From 10 crystals of space group I4/m, a crystal is to be identified whose elastic constant C13 is 178.8 GPa, within 7.0 GPa. The elastic constant C13 is obtained one candidate at a time from SevenNet-l3i5 calculations in SevenNet.

The formation energy of each candidate is known from earlier calculations and is listed below.

```json
[
  {"candidate": "Mg5TeS4", "formation energy (eV/atom)": -1.24},
  {"candidate": "Ti5Se4", "formation energy (eV/atom)": -1.09},
  {"candidate": "Zr4CrN5", "formation energy (eV/atom)": -1.37},
  {"candidate": "V4CrN5", "formation energy (eV/atom)": -0.93},
  {"candidate": "Co2NiPt12", "formation energy (eV/atom)": -0.07},
  {"candidate": "Ti4CrN5", "formation energy (eV/atom)": -1.48},
  {"candidate": "Zr4HfO10", "formation energy (eV/atom)": -3.31},
  {"candidate": "Ru4W", "formation energy (eV/atom)": 0.02},
  {"candidate": "CoNi4", "formation energy (eV/atom)": 0.00},
  {"candidate": "Hf4CrN5", "formation energy (eV/atom)": -1.47}
]
```

The choice is guided by earlier results for crystals of space group I4/m: where the formation energy is higher, the elastic constant C13 is mostly higher as well. For Mg5TeS4, the first candidate, the calculation gives 41.9 GPa. The value is too low. Taking Ru4W next, whose formation energy is 0.02 eV/atom and thus higher, gives 263.1 GPa. The last two results suggest, by a linear estimate, a formation energy of about -0.46 eV/atom. Co2NiPt12 is closest among those left, at -0.07 eV/atom. It yields 230.0 GPa. The value is too high. Taking V4CrN5 next, whose formation energy is -0.93 eV/atom and thus lower, gives 176.9 GPa. The result matches the target of 178.8 GPa within the tolerance, so this crystal is the one looked for, found after four runs.